**The biaxial strain in the (0001) plane at which Sb (R-3m) reaches a chosen maximum zone-centre phonon frequency without LO shift**

Problem: find the biaxial strain in the (0001) plane for which the maximum zone-centre phonon frequency without LO shift of Sb (R-3m) is 128 cm⁻¹, within 1 cm⁻¹. Method: calculations with SevenNet-0, carried out in SevenNet. We are restricted to runs at -2, -1, 0, +1 and +2 %.

At 0 %, the first calculation gives 136 cm⁻¹.

This is too high, and a single run does not show which way to go, so a second run is made at +2 %. It gives 127 cm⁻¹.

Since this value lies within the tolerance, no further run is needed.

For exactly 128 cm⁻¹, interpolation between the runs gives a setting of about +1.78 %.